My aim in this section is to find the biaxial strain in the (0001) plane at which Ti2SeS3 (P3m1) attains a density of 3.79 g/cm³, to within 0.01 g/cm³. The calculations were done with rev-vdW-DF2, using VASP. The available data are limited to the settings -1.5, -0.75, 0, +0.75 and +1.5 %.

The run at -0.75 %, with which I began, gives 3.90 g/cm³. The search has so far produced a value that is too high. As stretching a crystal usually lowers its density, the setting to try next is 0 %. Its result is 3.86 g/cm³. From the last two runs, a linear estimate puts the target at roughly +1.31 %. At +1.5 %, the nearest available setting, the result is 3.78 g/cm³. This meets the target of 3.79 g/cm³ within the tolerance, which concludes the search.